Selection of crystals that contain gallium by minimum optical phonon frequency

To find which of 12 crystals that contain gallium came to a minimum optical phonon frequency of 57 cm⁻¹, within 3 cm⁻¹, candidates were calculated singly in UPET with PET-OMat-S.

Values of volume per atom from earlier calculations were available for all candidates and are given below.

| candidate | structure | volume per atom (Å³) |
|---|---|---|
| Al3Ga3Sb5P | P3m1 | 28.605 |
| Ga5SbAs4 | Imm2 | 24.991 |
| Al2Ga3P5 | R3m | 20.872 |
| HfNbGa4 | Pmmm | 17.320 |
| YGaPt | P-62m | 19.872 |
| ZnGa2 | P4/mmm | 18.291 |
| GaCoW2 | Heusler | 14.311 |
| Ga2TlP3 | I-4m2 | 23.164 |
| AlGaInN3 | P4mm | 11.252 |
| CaGaNi2Si | I4mm | 16.200 |
| Ga4InAs5 | R3m | 24.992 |
| ScAl2GaN4 | I-4 | 11.878 |

Among crystals that contain gallium, a larger volume per atom had mostly gone with a lower minimum optical phonon frequency in earlier results. The choice was guided by this.

For the first candidate, YGaPt, the result was 74 cm⁻¹. To bring the value down, Al2Ga3P5 was calculated next, its volume per atom being 20.872 Å³ and thus larger. The result was 57 cm⁻¹. As this crystal met the target of 57 cm⁻¹, it was taken as the result of the search.